# Tuning the volume per atom of CoGe2 (rutile) by biaxial strain in the (001) plane

We search for the biaxial strain in the (001) plane that brings the volume per atom of CoGe2 (rutile) to 16.512 Å³ within 0.020 Å³, using r2SCAN in the unnamed plane-wave code. Runs are available at 0, +1, +2 and +3 % and at no other setting.

The search begins at +3 %, which gives 16.995 Å³. With the value too high, the study turns to the side that the physics favours, because stretching a crystal usually gives it more volume. It runs +1 % and obtains 16.669 Å³.

The linear estimate from the last two runs points to about 0.0 %, so we run at 0 %, the closest available setting. It yields 16.519 Å³. The value is close enough to the target, so the search concludes after three runs.